## Search over biaxial strain in the (001) plane for a chosen density of states near the Fermi level of Fe (I4/mmm)

Which biaxial strain in the (001) plane gives Fe (I4/mmm) a density of states near the Fermi level of 0.935 states/eV per atom, within 0.005 states/eV per atom? Each run is an MS2 calculation in VASP 6.6.1. Before the calculations, each structure was relaxed using PBE. Calculations can be done at -3, -2, -1 and 0 % only.

Run 1 at 0 % yields 0.965 states/eV per atom. First run at an extreme setting: the value is too high. All remaining settings lie on one side of it. Next is −1 %, with a result of 0.933 states/eV per atom. This meets the target within the tolerance, and no further runs are needed.